# Finding the right thickness of a film with (010) faces for a chosen density of states near the Fermi level in Hf4CN (Cmmm)

The question here is which thickness of a film with (010) faces brings the density of states near the Fermi level of Hf4CN (Cmmm) to 0.85 states/eV per atom, within 0.02 states/eV per atom. We answer it with LDA calculations in SIESTA. For the geometry, an earlier relaxation with r2SCAN was used. The possible settings are 3.8, 7.5, 11.3 and 15.1 Å. Runs at other values are not an option.

We start at 3.8 Å and get 0.93 states/eV per atom. The opening run sat at one end of the range of settings, and its value was too high. With only one direction left to explore, we move to 7.5 Å, which produces 0.85 states/eV per atom. That is close enough, and the search ends.